This memo describes a search for the biaxial strain in the (001) plane at which ThPt2Ge2 (P4/nmm) has a volume per atom of 19.607 Å³, within 0.020 Å³. Each run is a calculation with PET-OMat-S in UPET. Only the settings -1, 0, +1 and +2 % can be used for the calculations.

We start at 0 %, which gives 19.380 Å³. So far the result is too low. It is known that stretching a crystal usually gives it more volume, and this points to +1 % as the next setting. That run gives 19.498 Å³. The straight line through the last two points crosses the target at about +1.9 %. Running at +2 %, the closest available setting, gives 19.607 Å³. The value falls within the tolerance of the target, which completes the search in three runs.